# Finding a wanted effective electron mass among crystals that contain titanium

Among 11 crystals that contain titanium, you look for an effective electron mass of 0.262 mₑ, with a tolerance of 0.030 mₑ. The calculations run one by one in VASP 6.6.1 with PBEsol+U. Before these calculations, another method, PBEsol, relaxed the structures.

The following table shows, for each candidate, the minimum direct gap that earlier calculations report.

| candidate | structure | minimum direct gap (eV) |
|---|---|---|
| Sr2HfTiO6 | Pmm2 | 3.1 |
| ZrTiPb2O6 | Amm2 | 2.2 |
| Sr2ZrTiO6 | P4/mmm | 2.6 |
| MgTiO3 | Imma | 2.5 |
| Zr2HfTiSe8 | P-42m | 0.3 |
| CdTiO3 | Imma | 2.4 |
| Zr2HfTiS8 | P-42m | 0.7 |
| TiSnPb2O6 | R3m | 2.7 |
| SrCaTi2O6 | P4/mmm | 2.5 |
| TiSnPb2O6 | P4mm | 2.3 |
| TiHgO3 | Imma | 1.3 |

Past results for crystals that contain titanium guide the search. In these crystals a larger minimum direct gap mostly means a larger effective electron mass. The search begins with TiSnPb2O6 (R3m). The calculation yields an effective electron mass of 0.366 mₑ. To bring the value down, you take MgTiO3, with a smaller minimum direct gap (2.5 eV), and obtain 0.937 mₑ. With MgTiO3, the value moves the wrong way. The minimum direct gap does not tell the whole story, so you keep searching. To bring the value down, you take TiHgO3, with a smaller minimum direct gap (1.3 eV), and obtain 0.411 mₑ. The last two points suggest, on a straight line, a minimum direct gap of roughly 1.0 eV. Among the remaining crystals Zr2HfTiS8 is closest, at 0.7 eV. Its result is 0.279 mₑ. That matches the target of 0.262 mₑ, and the search ends after four runs.